## Finding the right biaxial strain in the (0001) plane for the density of ZrTi2N3 (P-3m1)

We looked for the biaxial strain in the (0001) plane that brings the density of ZrTi2N3 (P-3m1) to 6.309 g/cm³, with a tolerance of 0.020 g/cm³, using PET-MAD-S 1.6 in UPET 0.3.1. The calculations could be done at -3, -1.5, 0, +1.5 and +3 % only.

The first run, at 0 %, gives 6.089 g/cm³. Our current value is too low. From physics we expect that stretching a crystal usually lowers its density. Following that, we chose -3 %, and it gave 6.305 g/cm³. That is within the tolerance, so the search stops here.